## Ba2HfTiO6 (Fm-3m): reaching a target minimum direct gap by varying the biaxial strain in the (111) plane

This entry searches for the biaxial strain in the (111) plane at which Ba2HfTiO6 (Fm-3m) has a minimum direct gap of 2.45 eV, within 0.01 eV. All runs use PBEsol in VASP. Runs are available only at 0, +0.5, +1 and +1.5 %.

The search starts at +1.5 %. The result is 2.29 eV. Since the first value was too low and came from an end setting, the search can only move one way. It moves to +0.5 %, which gives 2.39 eV.

The last two runs, joined by a straight line, point to about −0.10 %. The closest available setting is 0 %, which gives 2.45 eV. That is close enough to 2.45 eV. Search done after three runs.